The search looks for the biaxial strain in the (010) plane that brings the mean nearest-neighbour distance of NbVAs2Cl2 (P2/m) to 2.4623 Å within 0.0010 Å, using PBEsol calculations in the unnamed code. Calculations can be run at 0, +1, +2 and +3 % and at no other settings.

The first run, at 0 %, gives 2.4456 Å.

It is known that stretching a crystal usually moves its atoms apart. As the value so far is too low, +2 % is chosen next and yields 2.4584 Å.

A straight line through the last two runs reaches the target at about +2.6 %. The nearest available setting, +3 %, gives 2.4647 Å.

The target 2.4623 Å lies between the results for the neighbouring settings +2 % and +3 %, but neither is within the tolerance. The closest is +3 %, with 2.4647 Å. A straight line between the two results reaches the target at about +2.6 %.

The following table gives every run in order of execution.

| strain (%) | mean nearest-neighbour distance (Å) |
|---|---|
| 0 | 2.4456 |
| 2 | 2.4584 |
| 3 | 2.4647 |